Finding the biaxial strain in the (0001) plane that gives CdSnO3 (R-3) a chosen band gap

Here the band gap of CdSnO3 (R-3) should come out at 1.098 eV, within 0.006 eV. The unknown is the biaxial strain in the (0001) plane. We search for it with PBEsol runs in Quantum ESPRESSO 7.5. Bear in mind that the runs are limited to -1.5, -1, -0.5 and 0 %.

Run one, at 0 %, returns 1.052 eV.

The first setting was the outermost one available. Its value was too low. So the remaining choices all lie on one side. We try −0.5 % next and obtain 1.100 eV.

This meets the target of 1.098 eV. We stop here.

An interpolation between the runs puts the exact value of 1.098 eV at roughly −0.479 %.